Share of N replaced by C as a control of the lattice parameter c in Al3InN4 (Pm)

The aim is the share of N replaced by C that brings the lattice parameter c of Al3InN4 (Pm) to 5.7241 Å within 0.0050 Å. The calculations use SevenNet-l3i5 in SevenNet. Calculations are available only at 0, 6.25, 12.5 and 25 %.

At 0 %, the first calculation yields 5.6287 Å. At the extreme setting the first result was too low, which leaves settings on one side only. The next run, at 6.25 %, gave 5.6514 Å.

A straight line through the last two runs reaches the target at about 26.3 %. The nearest available setting, 25 %, gives 5.7227 Å. The result meets the target of 5.7241 Å within the tolerance, ending the search after three runs.